The task: find, among 13 crystals that contain indium, a crystal whose minimum optical phonon frequency is 41.76 cm⁻¹ within 3.00 cm⁻¹. We run PW91 in SIESTA, one candidate at a time. Earlier calculations provide the volume per atom for every candidate, listed in the following table.

| candidate | volume per atom (Å³) |
|---|---|
| InBSbAs (P3m1) | 24.17 |
| AlIn2SbP2 (I-4m2) | 27.48 |
| InH2F (P4/mmm) | 15.82 |
| GaInAsN (R3m) | 20.22 |
| MgZnIn4O8 (F-43m) | 13.43 |
| In2AsP (R3m) | 28.39 |
| Sc3InN4 (P4/mmm) | 11.97 |
| In2AsP (R-3m) | 23.05 |
| AlIn2Sb2P (P3m1) | 31.29 |
| GaInSbAs (R3m) | 30.20 |
| AlInP2 (P-4m2) | 23.74 |
| Li2InPd (F-43m) | 16.66 |
| GaInP2 (P-4m2) | 23.98 |

For crystals that contain indium, earlier results point to a pattern: when the volume per atom is larger, the minimum optical phonon frequency is mostly lower. We choose candidates with that in mind.

First up is InH2F, which gives 63.03 cm⁻¹. That is too high, so the next pick has a larger volume per atom: GaInAsN, at 20.22 Å³. It gives 49.35 cm⁻¹. From the last two results, a straight line gives a volume per atom of about 22.66 Å³. Closest among the rest is In2AsP (R-3m) at 23.05 Å³, which gives 84.38 cm⁻¹. In2AsP (R-3m) went the wrong way despite its volume per atom. So volume per atom alone does not decide it, and the search goes on. Since that is too high, we choose AlIn2Sb2P, with a larger volume per atom of 31.29 Å³, and obtain 38.31 cm⁻¹. Fit a straight line to the last two results and the target falls at a volume per atom of roughly 30.67 Å³. We take GaInSbAs, with 30.20 Å³, and get 43.46 cm⁻¹. That matches the target 41.76 cm⁻¹ within the tolerance, so this is the crystal we wanted.